We look among 12 films that contain mercury for one with a work function of 2.455 eV, within 0.050 eV. The work function is calculated with PBE in GPAW, one candidate after another. The following table gives the mean nearest-neighbour distance for each candidate. All values come from earlier calculations.

| candidate | crystal structure | film | mean nearest-neighbour distance (Å) |
|---|---|---|---|
| Ba2SrHg3(110) | – | 8 Å, Ba at the surface | 3.4163 |
| Mg7Au3Hg2(0001) | – | 13 Å, Hg at the surface | 2.7776 |
| HgSbTe2(11-20) | P-6m2 | 5.2 Å | 2.7866 |
| ScAgHg(100) | – | 7 Å, Hg at the surface | 2.9105 |
| LiHg(001) | – | 8 Å, Li at the surface | 2.8448 |
| Li6Ga2InHg(11-20) | – | 9 Å, Hg at the surface | 2.7325 |
| Li3Hg(110) | Fm-3m | 6.9 Å | 2.7596 |
| InHg(11-20) | R-3m | 5.6 Å | 3.1007 |
| In2AgHg(11-20) | – | 7 Å, Ag at the surface | 2.9047 |
| NaHg(001) | – | 8 Å, Hg at the surface | 3.1364 |
| Na3Ga2Hg(001) | – | 8 Å, Ga at the surface | 2.9452 |
| Na3HgPb2(001) | – | 8 Å, Pb at the surface | 3.1192 |

To guide the choice, we rely on earlier results for films that contain mercury: in these, a larger mean nearest-neighbour distance is mostly found together with a smaller work function. Starting with In2AgHg(11-20), we obtain a work function of 3.969 eV. We are above the target, so a crystal with a larger mean nearest-neighbour distance comes next. For Ba2SrHg3(110), with 3.4163 Å, the value is 2.471 eV. With this value inside the tolerance, the search is complete after two runs, and this crystal is the one sought.